This search looks for the pressure at which the density of Y (hcp) equals 5.12 g/cm³, to within 0.02 g/cm³. All runs are done with LDA in CP2K 2026.2. Runs can only be done at 0, 1, 2 and 4 GPa.

The search starts at 0 GPa. The result is 4.91 g/cm³. The current result is too low, and pressure raises the density. The search therefore continues with 2 GPa, which gives 5.12 g/cm³. That lies within the tolerance around the target of 5.12 g/cm³. The search stops here.